Matching a desired band gap among crystals that contain tin

Calculations with rSCAN in GPAW 26.7.0, one candidate at a time, are used to find which of 15 crystals that contain tin has a band gap of 1.660 eV, allowing 0.100 eV. The crystal structures used here had previously been brought to equilibrium with PBE. The table below lists the mean atomic mass of each candidate, which is already known.

| candidate | structure | mean atomic mass (u) |
|---|---|---|
| ZrGeSn2O8 | I-4 | 44.1 |
| WSnO5 | I4mm | 54.6 |
| K2SnCl6 | P4/mnc | 45.5 |
| Ge7Sn | Pmm2 | 78.4 |
| Ti2SnPbSe6 | P4/mmm | 89.5 |
| InSn2Sb | Heusler | 118.5 |
| Si2Sn | C2/m | 58.3 |
| Si2GeSnO8 | P1 | 31.3 |
| TaGe3Sn4 | P3m1 | 109.2 |
| Si2Sn | P6/mmm | 58.3 |
| SnTe2 | Fd-3m | 124.6 |
| Tl2SnPbICl5 | Pmmm | 103.9 |
| SnC | R-3m | 65.4 |
| Si2SnO6 | C2 | 30.1 |
| SiSn3O8 | Cmmm | 42.7 |

Among crystals that contain tin, the mean atomic mass and the band gap tend to move in opposite directions in earlier results, so a higher mean atomic mass points to a smaller band gap. This helps decide where to look. First in line is Si2SnO6, with a calculated band gap of 3.852 eV. Since the value is above the target, the search moves to a crystal with a higher mean atomic mass, namely Ge7Sn (78.4 u), which gives 0.000 eV. The value lies below the target. A lower mean atomic mass is needed, and SiSn3O8, with 42.7 u, gives 1.641 eV. That is within the tolerance, so this crystal is the one the search was looking for, found after three runs.